At what thickness of a film with (110) faces does the surface energy of AlPt (P4/mmm) come to 1.06 J/m², within 0.01 J/m²? Calculations with PBEsol in GPAW answer this. The computed data cover only the settings 4.5, 9, 13.5 and 18.1 Å.

Run one, at 4.5 Å, gives 1.20 J/m². The next run uses 13.5 Å and gives 1.04 J/m². It lies on the only remaining side, because the first run, at an extreme setting, was too high. As 4.5 Å and 13.5 Å bracket the target, the intermediate setting 9 Å is chosen, with 1.06 J/m². This is within the tolerance of the target, and the search ends.